This part of the data set records a search for the strain along [001] under uniaxial stress that brings the transverse strain of KNaAl2Te4 (I422) to 0.347 %, to within 0.060 %, using calculations with PBEsol in the unnamed code. The settings available for runs are -3, -1.5, +1.5 and +3 %, and each run uses exactly one of them.

At +1.5 %, the starting point, the calculation yields -0.275 %. The result up to here was too low. Given that a crystal that is stretched in one direction usually shrinks across it, the appropriate next setting was -1.5 %, and it gave 0.313 %. That result lies close enough to the target of 0.347 %, and no further runs were needed.